Among 15 crystals of space group Cm that contain oxygen, one with a band gap of 0.8 eV to within 0.1 eV is sought. Candidates are calculated one after another, using PBEsol in GPAW 26.7.0. The candidates and their formation energy, known from earlier calculations, are as follows.

```
candidate    formation energy (eV/atom)
CuSiO3                           -1.627
Y3AlSi6N8O6                      -1.976
Ba2SrTi3O9                       -3.200
Mg2GeS2O2                        -1.545
GePbN2O                           0.015
Y2HfGeO7                         -3.086
Ti2NbVO8                         -2.792
Lu2TaAsO8                        -2.671
ZrHfW2N4O4                       -1.735
BaSrZrHfO6                       -3.388
Na3Cu5O4                         -0.737
LuY3Si6N8O6                      -2.143
MgZn4O5                          -1.694
LaScNb2O8                        -3.111
TiVW2O8                          -2.304
```

Earlier results show that for crystals of space group Cm that contain oxygen the band gap is mostly smaller when the formation energy is higher. The choice of candidates follows this trend.

The first calculation, for BaSrZrHfO6, gives 3.6 eV. This is above the target, so a crystal with a higher formation energy is taken next: Mg2GeS2O2, with a formation energy of -1.545 eV/atom. It gives 1.0 eV. The result is too high. The next candidate therefore has a higher formation energy: Na3Cu5O4, at -0.737 eV/atom, which gives 0.9 eV. This lies within the tolerance, which identifies this crystal as the one sought.